To locate the biaxial strain in its plane that brings the film height of GeBi2Te4 (single layer) to 11.122 Å (tolerance 0.009 Å), we carried out a series of PET-OMAD-S calculations with UPET. Calculations are available only at the following settings: -0.5, 0, +0.5 and +1 %.

We began at 0 %, which yields 11.068 Å. This is too low, and since the direction of change is not yet known, a second run was made at +0.5 %. It gives 11.001 Å.

From a linear estimate based on the last two runs, the target should be reached near -0.40 %. The run at -0.5 %, the nearest available setting, gives 11.127 Å. The result is within the tolerance, so no further runs were required.

For reference, all calculations are collected below in the sequence in which they were carried out.

```
strain (%)  height (Å)
0               11.068
0.5             11.001
-0.5            11.127
```